### Adjusting biaxial strain in the (0001) plane to reach a target minimum direct gap in HfSiO4 (P-6m2)

Target for this search: a minimum direct gap of 4.5 eV for HfSiO4 (P-6m2), within 0.1 eV, set by choosing the biaxial strain in the (0001) plane. The runs are done with PBEsol in VASP. For now, the runs are limited to the settings -4.5, -3, -1.5 and 0 %.

A first run at 0 % comes out at 4.9 eV. Starting from an end setting gave a result that is too high. The search therefore proceeds in the one direction left open, to -1.5 %, where the result is 4.8 eV. That step went the right way but not far enough, so the next run is at -3 %. It gives 4.7 eV. Going further in the same direction, the run at -4.5 % gives 4.5 eV. This lies within the tolerance, so the search ends here.